Searching crystals that contain nitrogen for a given minimum optical phonon frequency

Using PET-OMAD-S calculations in UPET 0.3.1, one crystal at a time, we look among 13 crystals that contain nitrogen for a minimum optical phonon frequency of 82 cm⁻¹, within 3 cm⁻¹.

From earlier calculations we have the bulk modulus for each candidate. These values are shown below.

| candidate | structure | bulk modulus (GPa) |
|---|---|---|
| NbMo2CN2 | P3m1 | 316.69 |
| In6PN5 | P3m1 | 112.75 |
| Nb2VCN2 | I4mm | 284.83 |
| Hf3CN2 | P2_1/m | 251.60 |
| TaVWN3 | Amm2 | 330.71 |
| HfTaCN | P4/mmm | 272.20 |
| Y2Sc3GaN6 | R3 | 147.01 |
| Zr5SiN8 | F-43m | 219.95 |
| Sc2AlInN4 | R-3m | 204.47 |
| GaIn2AsN2 | Imm2 | 101.27 |
| WMo5N6 | C2/m | 349.10 |
| Al3P3N8 | R-3m | 277.38 |
| NaYZnN2 | I4mm | 88.80 |

Among crystals that contain nitrogen, earlier results show that a higher bulk modulus mostly goes with a higher minimum optical phonon frequency. This trend helps us decide which candidate to try next.

Beginning with Sc2AlInN4, we find 118 cm⁻¹. We are above the target and therefore move to a lower bulk modulus. For Y2Sc3GaN6, at 147.01 GPa, we find 90 cm⁻¹. From a linear estimate through the last two results, the target should lie at a bulk modulus near 130.59 GPa. Of the candidates still open, In6PN5 at 112.75 GPa is nearest. It gives 36 cm⁻¹. Having completed three runs, we can state the outcome of the exercise. The rule of the search, read against the results obtained, requires a bulk modulus between 112.75 GPa and 147.01 GPa if the crystal is to reach 82 cm⁻¹. Since none of the remaining candidates has a bulk modulus in that range, the search stops here without a match, the nearest result being 90 cm⁻¹ for Y2Sc3GaN6.